Choosing the pressure to tune the mean nearest-neighbour distance of Cr2FeRuN (P4/mmm)

At which pressure does the mean nearest-neighbour distance of Cr2FeRuN (P4/mmm) reach 2.013 Å, within 0.001 Å? Calculations with r2SCAN in VASP 6.6.1 answer this. Runs are available only at 0, 1.5, 3 and 4.5 GPa.

First result: 2.022 Å, at 0 GPa. 1.5 GPa is run next, because the value is too high and pressure usually brings the atoms closer together. It gives 2.019 Å.

A linear estimate from the last two runs puts the target at about 4.5 GPa, so we run the closest setting, 4.5 GPa, and get 2.013 Å. That is within tolerance, so no further run is needed. The search took three runs.